The target is a band gap of 1.573 eV, within 0.070 eV, and the candidates are 9 crystals that contain niobium. Calculations with AM05 in Quantum ESPRESSO are run for one of them at a time. For each candidate the mean nearest-neighbour distance is known from earlier calculations, and the values are as follows.

```
candidate,mean nearest-neighbour distance (Å)
KNbO3 (P4mm),2.088
LiNbO3 (P4mm),1.924
TaNbRu2 (P4/mmm),2.693
NaNbO3 (P4mm),2.040
LaNbO4 (P-4m2),2.151
NbRu (CsCl type),2.717
YNbO4 (P-4m2),2.088
NbVMo2 (P4/mmm),2.701
NbAlW2 (Heusler),2.734
```

Earlier results for crystals that contain niobium show that those with a larger mean nearest-neighbour distance mostly have a smaller band gap, and this guides the choice.

The first candidate is NaNbO3, and its band gap comes out as 1.699 eV. Since the value is too high, we pick a candidate with a larger mean nearest-neighbour distance. That is KNbO3, at 2.088 Å, which yields 1.565 eV. That matches the target of 1.573 eV, so this crystal is the one sought.